This search goes through 11 films that contain indium to find one with a surface energy of 0.554 J/m² within 0.050 J/m². The calculations use PET-OMAD-S in UPET, one crystal at a time. The table below gives the mean nearest-neighbour distance of the candidates, as obtained in earlier calculations.

| candidate | crystal structure | film | mean nearest-neighbour distance (Å) |
|---|---|---|---|
| In2AsP(110) | I-42d | 6.3 Å | 2.5567 |
| In5As3N2(11-20) | R3m | 5.9 Å | 2.3220 |
| Al3InP4(11-20) | P3m1 | 9.9 Å | 2.3631 |
| Ga2InN3(100) | Cmc2_1 | 5.0 Å | 1.9045 |
| GaIn2Sb3(11-20) | P3m1 | 6.8 Å | 2.7300 |
| Al2Ga2InAs5(010) | Cm | 6.2 Å | 2.4611 |
| Ti2InC(11-20) | P6_3/mmc | 7.8 Å | 2.2693 |
| AlInP2(11-20) | R3m | 8.0 Å | 2.3865 |
| In2Cu(010) | C2/m | 3.5 Å | 2.5663 |
| AlGa3InP5(11-20) | R3m | 7.8 Å | 2.3516 |
| Ga3InSbAs3(010) | Cm | 6.2 Å | 2.4943 |

Earlier results for films that contain indium show that those with a larger mean nearest-neighbour distance mostly have a lower surface energy. This guides the choice of the next candidate. Starting with Al2Ga2InAs5(010), we obtain a surface energy of 0.684 J/m². That is above the target, so we choose Ga3InSbAs3(010), whose mean nearest-neighbour distance of 2.4943 Å is larger. It gives 0.546 J/m². This crystal therefore meets the requirement, which completes the search.